For ZrVN2 (P3m1), a density of 6.604 g/cm³ is wanted, within 0.010 g/cm³. The biaxial strain in the (0001) plane that gives it is found from MACE-MPA-0 calculations in MACE. Calculations can be carried out at -1, 0, +1 and +2 %, and at no other settings.

A first run at 0 % gives 6.739 g/cm³.
+1 % is chosen next. The reason is that the current value is too high and stretching a crystal usually lowers its density. The run at +1 % gives 6.670 g/cm³.
From a linear estimate, the target is expected near +2.0 %. So +2 % is used, as the closest setting. The result is 6.600 g/cm³.
This is within the tolerance, and the search ends.